**Finding a crystal with a set density among crystals that contain nitrogen**

We searched 9 crystals that contain nitrogen for a density of 5.055 g/cm³ within 0.200 g/cm³, running r2SCAN in the unnamed plane-wave code on one candidate at a time.

The known mean atomic mass of all candidates is given below.

```
candidate         mean atomic mass (u)
V2AlN (P6_3/mmc)                  35.7
TiRu2MoN4 (P3m1)                  50.2
TiTaNbN3 (I4mm)                   60.6
ZrHfW2N4 (I-4m2)                  86.7
MgAgN (P6_3/mmc)                  48.7
ZrN (rock salt)                   52.6
Hf2Ti3NbN6 (Cm)                   56.5
Sc3GaN4 (Pmmm)                    32.6
Zr3C2N (P-3m1)                    52.0
```

Earlier results for crystals that contain nitrogen showed that those with a higher mean atomic mass mostly had a higher density, and this guided the choice. First, TiRu2MoN4 was calculated and gave 8.269 g/cm³. Too high: the next choice was Sc3GaN4, whose mean atomic mass was lower at 32.6 u. The result was 4.948 g/cm³. This was the crystal the search had been looking for, found after two runs.